Using r2SCAN in VASP 6.6.1, we calculate the band gap of 9 crystals of space group P2_1/m one by one until a value of 0.68 eV, within 0.08 eV, turns up. Structural relaxation was done beforehand, with rev-vdW-DF2. The mean atomic mass of each candidate is already known and listed below:

| candidate | mean atomic mass (u) |
|---|---|
| NbPtSe4 | 100.6 |
| SrSnO2 | 59.6 |
| HfPtSe4 | 114.9 |
| ReWSe4 | 114.3 |
| CdSnO2 | 65.8 |
| ReWTe4 | 146.7 |
| Pb3SO6 | 75.0 |
| ReWS4 | 83.0 |
| WMoO6 | 47.0 |

For crystals of space group P2_1/m, earlier results show that the band gap is mostly smaller where the mean atomic mass is higher. We let this guide the search.

1. First up is Pb3SO6, which gives 3.23 eV.
2. The value is above the target. A higher mean atomic mass is therefore sought, and ReWTe4 (146.7 u) is calculated next, giving 0.00 eV.
3. That's too low, so next is a crystal with a lower mean atomic mass: HfPtSe4, at 114.9 u. It gives 0.73 eV.

The result is close enough to 0.68 eV, so we have found the crystal we were after.